Picking one crystal from crystals that contain titanium by its density

Among 14 crystals that contain titanium, one with a density of 8.668 g/cm³, within 0.200 g/cm³, is sought. Each candidate gets its own PBEsol calculation in GPAW.

For guidance, the known mean atomic mass of all candidates:

| candidate | structure | mean atomic mass (u) |
|---|---|---|
| TiTaGe2 | P4mm | 93.5 |
| Ti3SnSe8 | P-4 | 74.5 |
| HfTi3Si4 | Pm | 54.3 |
| KScTi2O6 | Pmm2 | 27.6 |
| Ti2Si3Ge | P2/c | 42.1 |
| Ti3Au | Cu3Au type | 85.1 |
| TiS | I4_1md | 40.0 |
| TiVGe | P-62m | 57.1 |
| Ti3Al8Mo | Amm2 | 38.0 |
| TiNiGe2 | Pmn2_1 | 63.0 |
| HfTiBr6 | Fm-3m | 88.2 |
| TiTaNbN3 | C2/m | 60.6 |
| TiSnO4 | P6_3 | 38.4 |
| TiCo6AgC2 | P4/mmm | 53.3 |

Guide for the choice: in earlier results for crystals that contain titanium, mean atomic mass and density mostly rise together, a higher mean atomic mass with a higher density.

The first candidate is TiTaNbN3. Its density comes out as 9.956 g/cm³.

The value lies above the target. A lower mean atomic mass is called for, and TiCo6AgC2, at 53.3 u, gives 8.469 g/cm³.

Found after two runs: this crystal is within the tolerance of the target value.